## Finding the share of Pt replaced by Rh that gives Pt (fcc) its target maximum zone-centre vibration frequency

This memo tracks a search: for Pt (fcc), what share of Pt replaced by Rh brings the maximum zone-centre vibration frequency to 194.7 cm⁻¹ within 2.0 cm⁻¹? Each run uses PBEsol in VASP 6.6.1. The settings available for runs are 0, 25, 50, 75 and 100 %, and only those.

First up is 100 %, giving 237.2 cm⁻¹. Run one was already at the end of the range, and the value was too high. That leaves one direction to go, so the next run used 50 %. Result: 225.0 cm⁻¹. Still short of the target after a step in the right direction, we continue to 25 %, which gives 210.4 cm⁻¹.

The last step went the right way but not far enough, so we go further, to 0 %. It gives 194.1 cm⁻¹. That is inside the tolerance, so the search stops here after four runs. An interpolation between the runs gives about 0.9 % as the setting for exactly 194.7 cm⁻¹.